### A hunt through crystals that contain antimony for a target phonon-limited resistivity at 300 K

The search is for one of 8 crystals that contain antimony with a phonon-limited resistivity at 300 K of 40.2 μΩ cm, give or take 1.0 μΩ cm. Each candidate is calculated in turn with r2SCAN in the unnamed plane-wave code.

From previous calculations, the candidates have these values of Drude plasma energy:

\begin{tabular}{lr}
\hline
candidate & Drude plasma energy (eV) \\
\hline
Sc3Sb2S (P-3m1) & 3.23 \\
Cu2SnSb (P-6m2) & 7.17 \\
Al2SbP (R-3m) & 6.41 \\
NiAuSnSb (P3m1) & 5.91 \\
La3Sb2S (P-3m1) & 2.86 \\
Y3Sb2S (P-3m1) & 3.36 \\
CuSnSb (Pmn2\_1) & 5.96 \\
MgNiSb (half-Heusler) & 5.89 \\
\hline
\end{tabular}

Among crystals that contain antimony, a higher Drude plasma energy has mostly gone together with a lower phonon-limited resistivity at 300 K in earlier results. That helps decide which candidate to try.

NiAuSnSb goes first, and its phonon-limited resistivity at 300 K comes out at 12.9 μΩ cm. Since the value falls short, we look for a lower Drude plasma energy and choose La3Sb2S, with 2.86 eV. Its result is 47.6 μΩ cm. A linear estimate from the last two results points to a Drude plasma energy near 3.51 eV. Of those still untested, Y3Sb2S is closest at 3.36 eV, and it comes out at 39.9 μΩ cm. So this is the crystal we set out to find, and it took three runs to get there.